The aim is to find the biaxial strain in the (010) plane at which Zn4TeSeS2 (Pmm2) has a volume per atom of 21.225 Å³ (within 0.040 Å³), using PBEsol calculations carried out with VASP. Runs are restricted to -3, -2, -1 and 0 %.

A value of 22.039 Å³ is obtained in the first run, at 0 %. Because stretching a crystal usually gives it more volume, a result that is too high points to -1 % as the next setting. That run gives 21.770 Å³.

A straight line through the last two runs reaches the target at about -3.0 %. The nearest available setting is -3 %, which gives 21.251 Å³. That is close enough to 21.225 Å³, and the search concludes after three runs.

For reference, the runs discussed above are summarized below in chronological order.

| strain (%) | volume per atom (Å³) |
|---|---|
| 0 | 22.039 |
| -1 | 21.770 |
| -3 | 21.251 |